The task in this entry is to find the share of Si replaced by Ge at which the density of SiC (P6_3mc) comes to 5.324 g/cm³, with a tolerance of 0.100 g/cm³. I use r2SCAN in the unnamed code. Only the settings 0, 25, 50, 75 and 100 % are open to calculation.

A first calculation at 50 % yields 4.667 g/cm³. That is too low, and one run does not show which way to go, so I make a second run at 0 %. It gives 3.222 g/cm³. A straight line through the last two runs reaches the target at about 73 %. The nearest setting available is 75 %, which gives 5.308 g/cm³. The result falls inside the tolerance, and I stop the search at this point.